We require a crystal, from 8 crystals of space group Pa-3, whose band gap is 3.8 eV (tolerance 0.1 eV). Each candidate is calculated in turn with SIESTA 5.4.2 at the WC level.

Earlier calculations give the following values of mean nearest-neighbour distance for the candidates.

```json
[
  {"candidate": "MgH2", "mean nearest-neighbour distance (Å)": 1.96},
  {"candidate": "PtSb2", "mean nearest-neighbour distance (Å)": 2.70},
  {"candidate": "CdSe2", "mean nearest-neighbour distance (Å)": 2.56},
  {"candidate": "MgO2", "mean nearest-neighbour distance (Å)": 1.70},
  {"candidate": "HgSe2", "mean nearest-neighbour distance (Å)": 2.57},
  {"candidate": "PbO2", "mean nearest-neighbour distance (Å)": 2.22},
  {"candidate": "ZnSe2", "mean nearest-neighbour distance (Å)": 2.50},
  {"candidate": "PtBi2", "mean nearest-neighbour distance (Å)": 2.80}
]
```

For crystals of space group Pa-3, previous results indicate that the band gap is mostly smaller where the mean nearest-neighbour distance is larger. The choice of the next candidate follows this trend. The first candidate is PtBi2, with a band gap of 0.0 eV. Next comes MgO2, chosen for its smaller mean nearest-neighbour distance of 1.70 Å because the last result was too low, and it yields 3.7 eV. This crystal meets the requirement, and no further candidates need checking.